**Tuning the density of La2ScAlO6 (R-3) through the biaxial strain in the (0001) plane**

We vary the biaxial strain in the (0001) plane for La2ScAlO6 (R-3). The goal is a density of 6.14 g/cm³, within 0.01 g/cm³. The calculations use PBEsol in Quantum ESPRESSO 7.5. Only a fixed set of settings is available. These are -1.6, -0.8, 0, +0.8 and +1.6 %.

A first run at 0 % gives 6.22 g/cm³. The result so far is too high. We know that stretching a crystal usually lowers its density. So the next run uses +1.6 %. It gives 6.08 g/cm³. A straight line through the last two runs reaches the target at about +0.91 %. The nearest available setting is +0.8 %. It gives 6.15 g/cm³. The value lies within the tolerance. We stop after three runs.